**Finding the right biaxial strain in the (0001) plane for a chosen mean nearest-neighbour distance in Pb3TeSe2 (P-3m1)**

The goal is a mean nearest-neighbour distance of 3.1286 Å for Pb3TeSe2 (P-3m1), give or take 0.0010 Å. The question is what biaxial strain in the (0001) plane gets there. We use PBEsol calculations in CP2K to find out. Runs were possible at a fixed set of settings only. These were -1.5, -0.75, 0, +0.75 and +1.5 %.

We start at +1.5 %. The result is 3.1441 Å. The current value is too high. Here the physics helps, since stretching a crystal usually moves its atoms apart. The next setting is therefore +0.75 %. It gives 3.1363 Å. Fitting a straight line to the last two runs gives about +0.01 %. So the next run is at 0 %. It gives 3.1286 Å. The target is reached, and the search ends after three runs.